**Tuning the mean nearest-neighbour distance of ZrHf3O8 (P-42m) through the biaxial strain in the (001) plane**

We searched for the biaxial strain in the (001) plane that gave ZrHf3O8 (P-42m) a mean nearest-neighbour distance of 2.074 Å, within 0.001 Å. The calculations used PBEsol in VASP. The answer had to come from runs at -1, 0, +1 and +2 %. Those were the only settings allowed.

The search began at 0 %, which gave 2.057 Å.

We had a value that was too low. The physics was clear: stretching a crystal usually moves its atoms apart. So +2 % came next. Its result was 2.074 Å. This was within the tolerance. The search stopped.